At which thickness of a film with (100) faces does the mean nearest-neighbour distance of Al2O3 (Pbcn) come to 1.7838 Å? The tolerance is 0.0010 Å. Runs are done with rigid-ion Morse in LAMMPS. The available settings are 3.5, 7.1, 10.6 and 14.2 Å. No others can be run.

The first run is at 3.5 Å. It gives 1.7797 Å. An extreme setting was used for the first run. The value it gave was too low. The search can only move one way from there. 7.1 Å came next. It gave 1.7839 Å. The target was 1.7838 Å. This result is within the tolerance. No further runs are needed.